Among 12 crystals of space group P4/mmm that contain palladium, we look for one with an elastic constant C33 of 174.37 GPa, to within 6.00 GPa. Candidates are calculated one after another with MACE-MPA-0 in MACE. The formation energy of every candidate is already known from earlier calculations. The table lists these values.

| candidate | formation energy (eV/atom) |
|---|---|
| AgPd2Sn | −0.35 |
| Fe2NiPd | −0.02 |
| Fe5Co2Pd3 | −0.01 |
| FePdIr6 | 0.05 |
| AuPd2Sn | −0.36 |
| MnNi6Pd | −0.03 |
| NiPdSi4 | −0.26 |
| FeAuPd6 | −0.08 |
| Fe9NiPd2 | 0.05 |
| Fe9CoPd2 | 0.04 |
| ZnNiPd2 | −0.25 |
| SrPdO2 | −1.72 |

For crystals of space group P4/mmm that contain palladium, earlier results link formation energy and elastic constant C33: where the formation energy is higher, the elastic constant C33 is mostly higher. This trend guides the choice.

The calculation for SrPdO2, the first candidate, gives 100.52 GPa. This is too low, so the next candidate has a higher formation energy: AuPd2Sn, at −0.36 eV/atom. It gives 151.90 GPa. The value falls short of the target. A crystal with a higher formation energy is next, ZnNiPd2 with −0.25 eV/atom, and it gives 175.33 GPa. This is the crystal sought. It was found after three runs.